This section asks which pressure gives ScAlO3 (R-3c) a band gap of 4.058 eV, within 0.006 eV, and answers it with PBEsol calculations in the unnamed plane-wave code. Calculations can be done at 0, 5, 10, 15 and 20 GPa and at no other setting.

At 0 GPa, the first run gives 3.999 eV. A value that is too low at the outermost setting leaves a single direction open. The search therefore continues with 5 GPa and obtains 4.030 eV. A linear estimate from the last two runs puts the target at about 9.5 GPa. The nearest available setting, 10 GPa, gives 4.059 eV. With this value the target of 4.058 eV is met, and no further run is needed.